### Tuning the volume per atom of Al2Cu (I4/mcm) by pressure

We search for the pressure at which the volume per atom of Al2Cu (I4/mcm) reaches 14.426 Å³ within 0.030 Å³, computing each run with EAM in LAMMPS. We restrict the calculations to the settings 0, 1.5, 3 and 6 GPa, since the setup admits no others.

At 0 GPa, the first calculation yields 14.720 Å³. So far the value is too high. We know that pressure lowers the volume per atom. The next run therefore uses 1.5 GPa and returns 14.561 Å³.

Drawing a straight line through the last two results, we expect the target at about 2.8 GPa. The run at 3 GPa, the nearest setting, yields 14.414 Å³. This lies within the tolerance, and the search ends after three runs.

The following table records each run in the sequence in which it takes place.

| pressure (GPa) | volume per atom (Å³) |
|---|---|
| 0 | 14.720 |
| 1.5 | 14.561 |
| 3 | 14.414 |